# Solution: tuning the volume per atom of K3NaSe2O8 (P-3m1) through the strain along [1-100] under uniaxial stress

I want the strain along [1-100] under uniaxial stress at which K3NaSe2O8 (P-3m1) has a volume per atom of 15.78 Å³, to within 0.02 Å³. To find it, I run PBEsol calculations in the unnamed code. The settings available to me are -3, -1.5, 0, +1.5 and +3 %, and nothing in between.

Starting at -3 %, I get 15.68 Å³. So far the value is too low. From physics, stretching a crystal usually gives it more volume. I therefore continue with -1.5 %, and the result is 15.78 Å³. The result lies within the tolerance, and I end the search.